Determination of the biaxial strain in the (100) plane at which SnO2 (rutile) attains a specified strain normal to the plane

The aim is to find the biaxial strain in the (100) plane at which SnO2 (rutile) has a strain normal to the plane of -1.5 %, to within 0.3 %. Calculations were performed with rigid-ion Morse using LAMMPS. The search is restricted to the computed settings, namely -3, -1.5, +1.5 and +3 %.

A first calculation at -1.5 % gives 1.6 %. As a crystal that is stretched in a plane usually gets thinner across it, and the value obtained so far was too high, the search continued with +1.5 %. The result was -1.6 %. As the result falls within the tolerance, the search is complete.